Which of these 11 crystals that contain zirconium has a mean nearest-neighbour distance of 2.4465 Å, within 0.0300 Å? We find out by calculating one candidate after another with rev-vdW-DF2 in Quantum ESPRESSO.

Known beforehand, the mean atomic mass of the candidates:

```
candidate,structure,mean atomic mass (u)
ZrWTe4,P2/m,130.9
Zr2Ge2SnC,P3m1,76.4
ZrPdTe4,P-3m1,118.0
ZrSn2Se3S3,P3m1,73.5
ZrTiS4,P-3m1,44.6
Zr2WSnS8,P3m1,61.8
ZrSnF6,P2/c,40.5
ZrHfS4,C2/m,66.3
ZrTeSe,P-3m1,99.3
ZrI4,P-43m,119.8
Zr2Si4Ge3C3,P3m1,45.7
```

In earlier results for crystals that contain zirconium, mean atomic mass and mean nearest-neighbour distance mostly rise together: a higher mean atomic mass, a larger mean nearest-neighbour distance. That tells us where to look. The first crystal calculated is ZrWTe4. Result: 2.7976 Å. Above target. Next is Zr2Ge2SnC, with a lower mean atomic mass of 76.4 u. Result: 2.4434 Å. This is the crystal that was sought, with a value matching 2.4465 Å.